The aim is to find the share of As replaced by Sb at which the density of Al3As2P (Cm) reaches 3.178 g/cm³, to within 0.020 g/cm³. This is answered with PBE calculations in CP2K 2026.2. Runs may be carried out at 0, 25, 50, 75 and 100 %, and at no other settings.

The first run, at 25 %, gives 3.331 g/cm³. This is above the target, and a single run does not show which way to move, so a second run is made at 50 %. It gives 3.455 g/cm³. The change was in the wrong direction. A run on the opposite side, at 0 %, gives 3.190 g/cm³. That lies within tolerance of the target of 3.178 g/cm³, and the search stops after three runs.

All runs discussed in this section are collected in the table below, in chronological order.

```
share replaced (%),density (g/cm³)
25,3.331
50,3.455
0,3.190
```